# Mo4Se3S5 (P3m1): finding the biaxial strain in the (0001) plane that gives a chosen density

The question is which biaxial strain in the (0001) plane gives Mo4Se3S5 (P3m1) a density of 5.80 g/cm³, to within 0.02 g/cm³. I answered it with PET-OMat-S+D3(BJ) calculations in UPET 0.3.1. Runs are only available at -2.4, -1.2, 0, +1.2 and +2.4 %.

Starting at 0 %: 5.91 g/cm³.

So far the result is too high. Because stretching a crystal usually lowers its density, the setting moves to +1.2 %, which gives 5.81 g/cm³. That is within the tolerance, so the search stops here.